# Search over biaxial strain in its plane for the mean nearest-neighbour distance of InSe (single layer)

Goal: find the biaxial strain in its plane at which the mean nearest-neighbour distance of InSe (single layer) reaches 2.638 Å, within 0.001 Å. Calculated with PBEsol in ABINIT. We can compute at -1.5, -0.75, 0, +0.75 and +1.5 % and at no other settings.

First run at +0.75 %: 2.648 Å. 0 % is next, because stretching a crystal usually moves its atoms apart and the value so far is too high. It gives 2.640 Å. Still short of target. Pushed on to -0.75 %. Result is 2.634 Å. There is no setting that works. -0.75 % gives a result on one side of 2.638 Å, 0 % on the other. Both are outside the tolerance. We keep 0 %, with 2.640 Å, as the closest. Between the two, a straight line reaches the target at about -0.25 %.

Run list, oldest first:

```
strain (%)  mean nearest-neighbour distance (Å)
0.75                                      2.648
0                                         2.640
-0.75                                     2.634
```